The aim here is to find the shear strain between [100] and [010] at which the mean nearest-neighbour distance of Ta2NbV2C5 (Cm) comes to 2.1179 Å, within 0.0020 Å. Each step is a PET-MAD-S 1.6 calculation run in UPET. Calculations are available only at 0, +1.2, +2.4 and +3.6 %, so the answer has to be one of these settings.

A first calculation at 0 % yields 2.1306 Å.

The first run used a setting at the end of the available range, and its result was too high. Only settings on one side therefore remain, and the next to try is +2.4 %, which gives 2.1228 Å.

Drawing a straight line through the last two results, we expect the target near +3.9 %. We therefore run at +3.6 %, the closest available setting, and obtain 2.1128 Å.

Neither +2.4 % nor +3.6 % gives a result within the tolerance, although 2.1179 Å lies between their results and the two are adjacent settings. The best we can report is +2.4 %, with 2.1228 Å. A linear estimate places the target near +3.0 %.